**Lattice parameter b of Al2CoRu (P4/mmm) and the share of Co replaced by Rh required for a given value**

The lattice parameter b of Al2CoRu (P4/mmm) is to be brought to 4.1420 Å, within 0.0060 Å, by adjusting the share of Co replaced by Rh. Each run is an HSE06 calculation in the unnamed plane-wave code. The settings open to calculation are restricted to 0, 33.3, 66.7 and 100 %.

The search begins at 100 %, which gives 4.2069 Å. At the extreme setting used first, the value was too high. This leaves only the settings on one side to be tried. The run at 33.3 % gives 4.1546 Å. The change was in the right direction but too small, and 0 %, further along, is tried next, giving 4.1240 Å. Between the adjacent settings 0 % and 33.3 % the result passes through the target of 4.1420 Å, but neither value is within the tolerance. The best available is 33.3 %, at 4.1546 Å. By linear interpolation the target would be reached at about 20 %.

The complete sequence of runs is tabulated below.

| share replaced (%) | b (Å) |
|---|---|
| 100 | 4.2069 |
| 33.3 | 4.1546 |
| 0 | 4.1240 |